**Finding the strain along [010] under uniaxial stress that gives Si2CO6 (C2) a desired minimum direct gap**

The question here is at which strain along [010] under uniaxial stress the minimum direct gap of Si2CO6 (C2) reaches 6.349 eV, within 0.010 eV. Calculations with LDA in ABINIT 10.8.3 are used to answer it. Calculations are available only at the following settings: -2.4, -1.2, 0, +1.2 and +2.4 %.

Starting at 0 %, the result is 6.481 eV.

The value is above the target, but a single run does not show the direction, so we try +2.4 % next and obtain 6.350 eV.

That is close enough to the target of 6.349 eV, and the search stops.